The task is to find the pressure at which TaNbC2 (P-6) has a density of 10.43 g/cm³, within 0.02 g/cm³. Each trial is a PET-MAD-S 1.6 calculation in UPET 0.3.1. It should be borne in mind that the computations are limited to 0, 2, 4 and 8 GPa.

The first run, at 2 GPa, gives 10.20 g/cm³. Our value is too low at this stage. Since pressure raises the density, the next setting to try is 4 GPa, and it gives 10.27 g/cm³. From a linear estimate, about 8.6 GPa should hit the target. The closest available setting is 8 GPa, and its result is 10.42 g/cm³. This lies within the tolerance, so we are finished after three runs.